Which of 10 crystals that contain oxygen had an effective electron mass of 0.28 mₑ, within 0.03 mₑ? To find out, we calculated the effective electron mass of one candidate at a time, using PBEsol in VASP 6.6.1. The structures used here came from an earlier relaxation with PBE.

Before starting, we collected the band gap of every candidate from earlier calculations, as shown in the following table.

\begin{tabular}{lr}
\hline
candidate & band gap (eV) \\
\hline
SnSiO4 (C222\_1) & 2.88 \\
NaBiO2 (C2/m) & 1.52 \\
YAlO3 (C2/m) & 3.92 \\
Zn2GeSnO6 (R3) & 1.13 \\
SrHfAl2O6 (Imm2) & 3.95 \\
ZrSiO4 (F-43m) & 5.01 \\
Zr3HfO8 (P-4m2) & 4.04 \\
BaSr3Sn4O12 (P-42m) & 1.30 \\
Li7AgO4 (R-3m) & 2.14 \\
LaZrNO2 (Pmma) & 1.32 \\
\hline
\end{tabular}

Our choice was guided by earlier results for crystals that contain oxygen. In those, a larger band gap had mostly come with a larger effective electron mass.

The search started with Zn2GeSnO6. The calculation gave 0.18 mₑ. We were below the target. Following the rule of thumb, we tried NaBiO2, whose band gap of 1.52 eV is larger. The result was 0.51 mₑ. A straight line through the last two results put the target at a band gap of about 1.25 eV. Of the candidates left, BaSr3Sn4O12 came nearest (1.30 eV), and it gave 0.28 mₑ. This was the crystal we had been looking for, so the search stopped here.